### Screening crystals of space group Pnma that contain sulfur for a desired density

This search covers 12 crystals of space group Pnma that contain sulfur. The target is a density of 4.683 g/cm³, within 0.100 g/cm³, calculated with SevenNet-l3i5 in SevenNet for one candidate at a time.

The mean atomic mass is already known for each candidate and is listed below.

| candidate | mean atomic mass (u) |
|---|---|
| TiSO5 | 22.8 |
| La2S2O | 71.6 |
| VS | 41.5 |
| ZrSO5 | 29.0 |
| VSO5 | 23.3 |
| HfPbS3 | 96.4 |
| PbSO3 | 57.5 |
| CaZrS3 | 45.5 |
| CuAsS | 56.8 |
| HfSO5 | 41.5 |
| ZrS2 | 51.8 |
| BaSO3 | 43.5 |

Earlier results for crystals of space group Pnma that contain sulfur show that those with a higher mean atomic mass mostly have a higher density. This guides the choice of candidates.

1. The calculation for HfSO5, the first candidate, gives a density of 4.295 g/cm³.
2. This is too low, so a crystal with a higher mean atomic mass is taken next: CaZrS3, whose mean atomic mass is 45.5 u. It gives 3.363 g/cm³.
3. The result for CaZrS3 moved away from the target, contrary to the rule of thumb. The mean atomic mass therefore does not decide the matter alone. The search continues. Since the result is too low, La2S2O is chosen next for its higher mean atomic mass of 71.6 u. The result is 5.093 g/cm³.
4. From a straight line through the last two points, a mean atomic mass of about 65.4 u is expected to meet the target. PbSO3 comes closest at 57.5 u and gives 6.149 g/cm³.
5. Against the rule of thumb, PbSO3 lies further from the target. Other factors besides the mean atomic mass evidently play a part, and the search goes on. Since the result is too high, ZrS2 is chosen next for its lower mean atomic mass of 51.8 u. The result is 4.725 g/cm³.

With the target at 4.683 g/cm³, this result is close enough, and the search concludes with this crystal.